Screening films with (110) faces that contain chlorine by electron affinity

We have 9 films with (110) faces that contain chlorine. We want one with an electron affinity of 1.197 eV, give or take 0.100 eV. Each candidate is calculated in turn with PBE in Quantum ESPRESSO 7.5.

Previous calculations already give one property for each candidate. That property is the mean nearest-neighbour distance. The table shows it.

```
candidate,crystal structure,film,mean nearest-neighbour distance (Å)
CsCl(110),rock salt,17.5 Å,3.4590
AgCl(110),rock salt,11.9 Å,2.7031
BaCl2(110),fluorite,12.9 Å,3.1307
Rb2BrCl(110),P4/mmm,8.7 Å,3.4612
CsTlICl(110),P4mm,14.1 Å,3.1978
Cs3K2Cl5(110),P4/mmm,11.5 Å,3.3700
Cs2PbCl6(110),Fm-3m,3.8 Å,2.7942
KCl(110),CsCl type,13.6 Å,3.2854
CsKSnCl6(110),F-43m,3.7 Å,2.6773
```

For films with (110) faces that contain chlorine, mean nearest-neighbour distance and electron affinity tend to move in opposite directions. A larger mean nearest-neighbour distance mostly means a smaller electron affinity. This trend steers the search.

The first candidate is CsKSnCl6(110). Its electron affinity comes out as 4.184 eV. The result is too high. CsTlICl(110) has a larger mean nearest-neighbour distance, namely 3.1978 Å. It comes out at 1.995 eV. Linear estimate from the last two results: mean nearest-neighbour distance about 3.3875 Å. Closest remaining candidate Cs3K2Cl5(110) (3.3700 Å) gives 1.150 eV. This is the crystal we wanted. No further candidates are needed.